Searching crystals that contain cadmium for a chosen shear modulus

The task is to find which of 11 crystals that contain cadmium has a shear modulus of 14 GPa, to within 1 GPa. Calculations with SevenNet-0 in SevenNet 0.13.0 give the shear modulus of one candidate at a time.

The table below collects the formation energy of every candidate, taken from earlier calculations.

```
candidate                  formation energy (eV/atom)
CsCdF3 (cubic perovskite)                       -2.44
Cd2TeS (P3m1)                                   -0.53
MgCdSi2As4 (I-4)                                -0.23
Zn4CdO5 (R3m)                                   -1.35
MgZnCd3Te5 (R3m)                                -0.56
Cd3HgSe2S2 (P3m1)                               -0.51
Mg2ZnCd2O5 (Cm)                                 -1.75
CdSiSbN (P3m1)                                   0.05
Cd2GeSnO6 (R3)                                  -1.46
Cd2SiGeO6 (R3)                                  -1.73
Cd5Te4Se (R3m)                                  -0.51
```

The search draws on a trend among crystals that contain cadmium: in earlier results, those with a higher formation energy mostly show a lower shear modulus.

The search starts with CdSiSbN, whose shear modulus comes out at 12 GPa.

That is too low, so the next candidate has a lower formation energy: Cd3HgSe2S2, at -0.51 eV/atom. It gives 13 GPa.

With 13 GPa, Cd3HgSe2S2 meets the target after two runs.